**Minimum direct gap of GaAs (zinc blende) as a function of thickness of a film with (110) faces**

Task: find the thickness of a film with (110) faces at which GaAs (zinc blende) has a minimum direct gap of 0.893 eV, give or take 0.050 eV. Each run uses PBE+D3(BJ) in VASP. Before these calculations, each crystal structure had been relaxed with PBEsol. Calculations can be run at 4, 10, 16 and 22 Å, and at no other setting.

The first run is at 4 Å. It gives 1.724 eV. Starting at an extreme setting gave a value that was too high. Only one direction is now open. The next run uses 10 Å and returns 1.044 eV. We have not gone far enough. The next run is at 16 Å, a step further on. It returns 0.859 eV. That is close enough to 0.893 eV. The search stops after three runs.